The search covers 11 crystals of space group Cm that contain oxygen, with a target mean nearest-neighbour distance of 1.859 Å and a tolerance of 0.010 Å. The mean nearest-neighbour distance of one candidate at a time is calculated with PBEsol in VASP 6.6.1.

The table below gives the known mean atomic mass of each candidate.

| candidate | mean atomic mass (u) |
|---|---|
| KLaC2O6 | 29.80 |
| ZrTiO4 | 33.85 |
| Y2TiSiO7 | 33.25 |
| LaLu3Y2O9 | 65.71 |
| GaPN2O | 28.94 |
| HfAl4Si2GeO14 | 29.05 |
| Ga3InO6 | 42.00 |
| TiGeN2O | 32.90 |
| ZnAl4CdO8 | 29.55 |
| ZnCdO2 | 52.45 |
| La2TaAsO8 | 55.14 |

Earlier results for crystals of space group Cm that contain oxygen show that a higher mean atomic mass mostly comes with a larger mean nearest-neighbour distance. This trend guides the choice of candidates. The calculation for TiGeN2O, chosen first, gives a mean nearest-neighbour distance of 1.803 Å. Since the value falls short of the target, a crystal with a higher mean atomic mass is chosen next. This is ZrTiO4, at 33.85 u, which gives 1.910 Å. Too high. Moving to a lower mean atomic mass, the next candidate is Y2TiSiO7 (33.25 u), with a result of 1.805 Å. Outcome of the screening: no match. Expected range of mean atomic mass, from the results and the search rule: 33.25 u to 33.85 u. Untried candidates in that range: none. Closest computed value: 1.910 Å, for ZrTiO4.